Searching single layers for a chosen ionisation energy

This search goes through 8 single layers to find one with an ionisation energy of 7.6 eV, within 0.1 eV. Candidates are calculated one by one with RPBE, using VASP.

The table below lists the band gap for each candidate. These values come from earlier calculations.

\begin{tabular}{lr}
\hline
candidate & band gap (eV) \\
\hline
PbO & 2.353 \\
CdBr2 & 3.199 \\
WS2 & 1.746 \\
WTe2 & 0.992 \\
BiSb3Te6 & 0.714 \\
WMo2S6 & 1.518 \\
MoTe2 & 1.021 \\
CaBr2 & 5.129 \\
\hline
\end{tabular}

Among single layers, a larger band gap mostly goes with a higher ionisation energy, as earlier results show. We use this to choose among the candidates.

The first candidate is BiSb3Te6. Its ionisation energy comes out as 5.1 eV. Too low. Following the rule of thumb, we pick CdBr2, with a larger band gap of 3.199 eV. The result is 7.3 eV. The value is short of the target, so a crystal with a larger band gap comes next. For CaBr2, with 5.129 eV, the result is 7.5 eV. This result is within the tolerance, so this is the crystal being sought.